For AlGaCu6 (Pmm2), the pressure is sought at which the density comes to 8.96 g/cm³ within 0.04 g/cm³. The runs use PBEsol in VASP 6.6.1. Calculations are available only at the following settings: 0, 5, 10 and 15 GPa.

The run at 0 GPa comes first and gives 8.26 g/cm³. Because pressure raises the density and the value so far is too low, 10 GPa is the setting to try next. It gives 8.75 g/cm³. The last two runs, joined by a straight line, meet the target at about 14.3 GPa. The run at 15 GPa, the nearest available, gives 8.96 g/cm³. This is within the tolerance, which ends the search after three runs.